## Finding a crystal with a wanted formation energy among crystals of space group Imm2 that contain selenium

Which of 9 crystals of space group Imm2 that contain selenium has a formation energy of −0.4212 eV/atom, within 0.0100 eV/atom? We calculate the formation energy for one candidate at a time with PBEsol in VASP. Earlier calculations give the volume per atom of each candidate:

```
candidate     volume per atom (Å³)
Cd2Hg3Te3Se2                 32.07
MgHg2Te2Se                   31.91
Cd5SeS4                      25.45
Hg3Pb2SeS4                   29.54
Zn3Pb2SeS4                   24.80
Cd3Pb2SeS4                   29.03
GeSb2Te2Se2                  28.71
In4Cu4SeS7                   21.18
Pb5Te2Se2S                   29.86
```

Earlier results on crystals of space group Imm2 that contain selenium show volume per atom and formation energy rising together in most cases. So a larger volume per atom points to a higher formation energy.

First comes Pb5Te2Se2S, with a result of −0.4455 eV/atom. The result falls short of the target, so a larger volume per atom is needed. MgHg2Te2Se has 31.91 Å³ and gives −0.4247 eV/atom. This is the crystal we looked for.